Which pressure brings the density of Al2SeS (P-6m2) to 3.03 g/cm³, within 0.02 g/cm³? The answer is sought with PBE+D3(BJ) in GPAW. Calculations are available only at the following settings: 0, 1, 2 and 4 GPa.

We start at 4 GPa and obtain 3.28 g/cm³. So far the result is too high. It is known that pressure raises the density. The search therefore continues with 2 GPa and obtains 3.16 g/cm³. The linear estimate from the last two runs is about −0.2 GPa. We take 0 GPa, the nearest setting available, and obtain 2.99 g/cm³. The runs at 0 GPa and 2 GPa lie on either side of the target. At 1 GPa, in between, we obtain 3.08 g/cm³. The search ends without a match. Settings 0 GPa and 1 GPa are neighbours, and their results enclose the target of 3.03 g/cm³, yet both miss the tolerance. Closest is 0 GPa at 2.99 g/cm³. Linear interpolation places the target near 0.4 GPa.